Search over biaxial strain in the (11-20) plane for a given minimum direct gap of Li8HfO6 (R-3)

The question is which biaxial strain in the (11-20) plane brings the minimum direct gap of Li8HfO6 (R-3) to 5.53 eV, with a tolerance of 0.02 eV. It is answered with PBEsol calculations in VASP 6.6.1. Results can be obtained for -2.4, -1.2, 0, +1.2 and +2.4 %, and for no setting in between or beyond.

The initial run is at 0 %. It gives 5.67 eV. Too high so far. To find out which way to go, a second run is made at +1.2 %, with the result 5.54 eV. The result lies close enough to the target of 5.53 eV, so no further run is needed.